## Which of the crystals of two elements had the wanted Debye temperature

The goal was to find, among 10 crystals of two elements, a crystal with a Debye temperature of 1154 K, give or take 20 K. Candidates were calculated one by one with PBEsol+D3 in GPAW.

Previous calculations supplied the starting point, namely the mean nearest-neighbour distance of each candidate, listed here.

```
candidate    structure  mean nearest-neighbour distance (Å)
BaS          rock salt                               3.1561
SiC        zinc blende                               1.8857
BeSe       zinc blende                               2.2114
GaP        zinc blende                               2.3628
GaAs       zinc blende                               2.4498
InN        zinc blende                               2.1471
GeC        zinc blende                               1.9785
BeSe          wurtzite                               2.2099
SnC        zinc blende                               2.1691
BeSe         rock salt                               2.4223
```

Previous calculations on crystals of two elements had shown a tendency for the Debye temperature to be lower when the mean nearest-neighbour distance was larger. That tendency guided which candidate came next.

1. First came SnC, and its Debye temperature turned out to be 475 K.
2. Since the value was below the target, SiC was tried next, with a smaller mean nearest-neighbour distance of 1.8857 Å. The result was 1149 K.

That was close enough to 1154 K, so this crystal was the one the search had been looking for. It took two runs.